Tuning the volume per atom of YScO3 (P6_3/mmc) through the biaxial strain in the (10-10) plane

The aim is to find the biaxial strain in the (10-10) plane at which YScO3 (P6_3/mmc) has a volume per atom of 13.93 Å³, to within 0.03 Å³. The runs use PBE in VASP 6.6.1. The choice is limited to -1.2, 0, +1.2 and +2.4 %. Settings in between can't be run.

We start at 0 % and get 13.77 Å³. The value so far is too low. Since stretching a crystal usually gives it more volume, the next setting to try is +1.2 %. It gives 13.95 Å³. Close enough to the target of 13.93 Å³. The search ends after two runs.